Goal: find the biaxial strain in the (001) plane at which ZrHfO4 (P-4m2) has a band gap of 3.955 eV (±0.030 eV). All runs used PBEsol in PySCF 2.15.1. The crystal structures used here were relaxed with PBE first. Runs are only available at -1.2, 0, +1.2 and +2.4 %.

First run at 0 %, result 4.181 eV. That is too high, and one run doesn't tell which way to go, so I tried +1.2 %: 3.944 eV. That is within the tolerance, so the search stops here.